Search among crystals of space group P2_1 for a target formation energy

Among 10 crystals of space group P2_1, one with a formation energy of −0.4452 eV/atom, within 0.0200 eV/atom, was sought. Each candidate was calculated in turn with LDA in SIESTA.

Earlier calculations had already given the mean nearest-neighbour distance of every candidate. These values are listed below.

| candidate | mean nearest-neighbour distance (Å) |
|---|---|
| IrMoGe2 | 2.47 |
| NiPdSiGe | 2.34 |
| WMoGe2 | 2.48 |
| CoPdGe2 | 2.39 |
| CoNiGe2 | 2.37 |
| CoPtSi2 | 2.34 |
| CoNiSi2 | 2.30 |
| ZrNbO4 | 2.05 |
| CoPdSi2 | 2.37 |
| RuMoGe2 | 2.46 |

Among crystals of space group P2_1, earlier results had shown that the formation energy was mostly higher where the mean nearest-neighbour distance was larger. The candidates were picked with this in mind.

1. The search began with CoNiSi2, which gave −0.6771 eV/atom.
2. Too low, so the search moved to a larger mean nearest-neighbour distance, choosing NiPdSiGe at 2.34 Å. It gave −0.4442 eV/atom.

Its result matched −0.4452 eV/atom within the tolerance, which made it the crystal looked for.